Among 10 crystals that contain titanium, one is sought whose effective hole mass equals 2.1 mₑ to within 0.1 mₑ. Candidates are calculated in turn with r2SCAN, using the unnamed code. Structural relaxation preceded these calculations and was carried out with PBEsol. Listed below is the minimum direct gap of each candidate, as found in earlier calculations.

\begin{tabular}{lrr}
\hline
candidate & structure & minimum direct gap (eV) \\
\hline
TiSiSn2O8 & P3m1 & 3.7 \\
Zr4TiO10 & R-3m & 2.5 \\
BaCaTi2O6 & Pm & 2.7 \\
MgHfTiO5 & Amm2 & 3.6 \\
Ti3CO8 & R3m & 3.2 \\
TiSi2O6 & C222 & 4.8 \\
ZrTiPb2O6 & Amm2 & 2.6 \\
Ba2HfTiO6 & P4/mmm & 2.3 \\
KScTi2O6 & Amm2 & 3.5 \\
TiCdCu2S4 & I-42m & 1.0 \\
\hline
\end{tabular}

Earlier results for crystals that contain titanium show that those with a larger minimum direct gap mostly have a larger effective hole mass. This guides the choice of candidates. The search begins with ZrTiPb2O6. Its effective hole mass is calculated to be 0.6 mₑ. Being too low, this result points to a crystal with a larger minimum direct gap. The choice falls on TiSi2O6 (4.8 eV), which yields 2.1 mₑ. The calculation for TiSi2O6 gives 2.1 mₑ, which satisfies the target of 2.1 mₑ. In all, two runs were made.